Which of the crystals of space group P4/mmm has the wanted volume per atom

This entry searches 15 crystals of space group P4/mmm for one with a volume per atom of 24.29 Å³, allowing 0.80 Å³. I calculate candidates in turn with PBE, using VASP 6.6.1. The candidates and their known mean atomic masses are:

```
candidate  mean atomic mass (u)
Si2I                      61.02
PtAs                     135.00
SrMgCl4                   42.29
LuGaAs2                   98.63
TiC                       29.94
LuHfO2                    96.36
WSiSN2                    54.40
La2Zr2O                   95.25
Pr3Mo                    129.67
MgTi2N3                   27.01
MgBeTe3                   83.22
GePbSe2                  109.44
Al2BN3                    17.80
IrB3                      56.16
Si2GeC3                   27.47
```

For crystals of space group P4/mmm, earlier results suggest that a higher mean atomic mass mostly goes with a larger volume per atom, and the choice of candidates follows this.

I start with Al2BN3, which gives 11.57 Å³. The result is below the target. I turn to a crystal with a higher mean atomic mass, MgBeTe3 (83.22 u), which gives 24.00 Å³. That matches the target of 24.29 Å³, and the search stops after two runs.